At which biaxial strain in the (001) plane does the maximum atomic spin moment of MnCoNiPt (Pmmm) come to 2.878 μB, within 0.010 μB? To answer this, PBE calculations are run in VASP at several settings. Before these calculations, the structures had been relaxed with a different method, PBEsol. No run can be made at settings other than -1.5, 0, +1.5 and +3 %.

The search starts at 0 %, where the result is 2.903 μB. This is above the target, and a single run does not show which way to move, so a second run is made at -1.5 %. It gives 2.855 μB. No available setting meets the tolerance. The neighbouring settings -1.5 % and 0 % give results on either side of 2.878 μB, and of the two, -1.5 % comes closest with 2.855 μB. Interpolating linearly between them places the target near -0.8 %.